### Finding the pressure that gives Hf3SiO8 (P2/m) a desired density

To find out which pressure gives Hf3SiO8 (P2/m) a density of 8.62 g/cm³, within 0.02 g/cm³, we carry out a series of SevenNet-0 calculations in SevenNet 0.13.0. Calculations are available only at the following settings: 0, 4, 8 and 12 GPa.

The search opens with a run at 0 GPa, which gives 8.35 g/cm³.

The value so far is too low. Since pressure raises the density, the next setting to try is 4 GPa, which gives 8.49 g/cm³.

A straight line through the last two runs reaches the target at about 7.7 GPa. The nearest available setting is 8 GPa, which gives 8.63 g/cm³.

This is close enough to 8.62 g/cm³ to end the search, which took three runs in total.

Each run mentioned above appears in the table that follows, listed in the sequence in which it was made.

```
pressure (GPa)  density (g/cm³)
0                          8.35
4                          8.49
8                          8.63
```